The task is to find which of 11 crystals of space group P4/mmm has a longitudinal speed of sound of 4.27 km/s, within 0.20 km/s. We shall calculate the longitudinal speed of sound with PBE in VASP 6.6.1, taking one candidate after another.

From earlier calculations we already know the volume per atom of each candidate:

| candidate | volume per atom (Å³) |
|---|---|
| Na2BrF | 21.50 |
| Ba2ZrSnO6 | 14.92 |
| Zr2SnPbO6 | 14.61 |
| NaAgO | 16.28 |
| TiNbB2 | 11.95 |
| TaNi2Ru | 13.22 |
| LiLaTi2O6 | 11.82 |
| Cs2BrCl | 39.75 |
| IrRu | 14.08 |
| ZrAlC2 | 11.78 |
| MgSnTe2 | 30.02 |

We can use earlier results for crystals of space group P4/mmm here: those with a larger volume per atom mostly have a lower longitudinal speed of sound, so this guides the choice. The search starts with Zr2SnPbO6, for which we obtain 6.10 km/s. The result is above the target, so the next candidate should have a larger volume per atom. We choose Na2BrF, with 21.50 Å³, and get 4.00 km/s. Too low. Following the rule of thumb, we move to a smaller volume per atom and try NaAgO (16.28 Å³), which gives 4.23 km/s. That is close enough to the target of 4.27 km/s, so the search ends with this crystal.